The aim is to find the biaxial strain in its plane at which the band gap of Cu2WS4 (single layer) reaches 1.61 eV, within 0.01 eV. This is determined by calculations with r2SCAN in GPAW. Runs can be carried out at 0, +1, +2 and +4 % only.

A first calculation is carried out at 0 %. It gives 1.75 eV.

With the first run placed at the limit of the range and its value above the target, the choice of direction is fixed. The workflow proceeds to +1 %, for which the result is 1.72 eV.

From the last two points, a linear estimate puts the target at roughly +4.7 %. Using +4 %, the nearest available setting, the calculation gives 1.62 eV.

This is sufficiently close to 1.61 eV, and the search concludes at this point.

All runs discussed in this section are collected in the following table, ordered as they were made.

| strain (%) | band gap (eV) |
|---|---|
| 0 | 1.75 |
| 1 | 1.72 |
| 4 | 1.62 |